Among 9 crystals of space group R3, I look for one whose band gap is 4.02 eV within 0.20 eV. Each candidate gets its own r2SCAN+D4 calculation in the unnamed code.

For each candidate, the formation energy from earlier calculations is:

| candidate | formation energy (eV/atom) |
|---|---|
| SiBPN4 | −0.992 |
| AlGa4InN6 | −0.761 |
| K3SI | −1.436 |
| Li3SI | −1.485 |
| AlGa4InAs6 | −0.442 |
| Ag3SI | −0.255 |
| AlGa4InP6 | −0.512 |
| LiAgBi2O6 | −1.008 |
| AlGa4InSb6 | −0.200 |

The choice follows what earlier results show for crystals of space group R3, namely that the band gap tends to fall as the formation energy rises.

1. My first run is for K3SI, and the result is 2.24 eV.
2. That is too low, so I take a crystal with a lower formation energy next: Li3SI, whose formation energy is −1.485 eV/atom. It gives 4.14 eV.

With this crystal the search is complete after two runs.